One candidate at a time, the band gap of 9 crystals that contain barium is calculated with G0W0@PBE in ABINIT 10.8.3 until one comes to 1.2 eV within 0.3 eV. The crystal structures had been relaxed beforehand with PBEsol.

Known values of mean atomic mass for all candidates are as follows.

```
candidate                  mean atomic mass (u)
BaF2 (fluorite)                           58.44
BaSrF4 (P4/mmm)                           50.16
BaAgF3 (cubic perovskite)                 60.44
Ba3Te2Se (P-6m2)                         124.36
BaHfS3 (P3m1)                             82.40
BaTlSiH (P3m1)                            92.70
BaSrO2 (P4/mmm)                           64.24
BaLiSb (P-6m2)                            88.68
BaS (rock salt)                           84.70
```

The choice is guided by earlier results for crystals that contain barium: where the mean atomic mass is higher, the band gap is mostly smaller.

First comes BaTlSiH. Its band gap is 0.3 eV.

Too low, so the search moves to a lower mean atomic mass and takes BaS, with 84.70 u. The result is 3.5 eV.

The straight line through the two latest results meets the target at a mean atomic mass near 90.45 u. The next candidate, BaLiSb (88.68 u), returns 1.1 eV.

This crystal is the one sought, and the search ends.